# Finding a crystal with a wanted formation energy among crystals of three elements

The question is which of 9 crystals of three elements reaches a formation energy of -1.592 eV/atom, with a tolerance of 0.030 eV/atom. PBEsol calculations in GPAW test one candidate at a time. The known mean atomic masses of the candidates are listed below.

| candidate | structure | mean atomic mass (u) |
|---|---|---|
| GeSn2Pb | P-4m2 | 129.3 |
| MnAgF3 | cubic perovskite | 44.0 |
| FeNiPt2 | P4/mmm | 126.2 |
| NbCu3S4 | P-43m | 51.5 |
| Mg2CdAu | Heusler | 89.5 |
| HfPd4Ge | P-6m2 | 112.8 |
| Ca3TlN | Pm-3m | 67.7 |
| HfTaSi2 | Pmmn | 103.9 |
| Cu2PSe | R-3m | 59.3 |

Earlier results for crystals of three elements link mean atomic mass and formation energy: where the mean atomic mass is higher, the formation energy is mostly higher. This rule guides the search.

The search starts with HfTaSi2, which gives -0.423 eV/atom. The result is too high. Next is NbCu3S4, whose mean atomic mass is lower at 51.5 u, and it gives -0.633 eV/atom. Since the value is too high, MnAgF3 follows, with its lower mean atomic mass of 44.0 u. The result is -1.573 eV/atom. Its result matches the target of -1.592 eV/atom within the tolerance, and the search stops after three runs.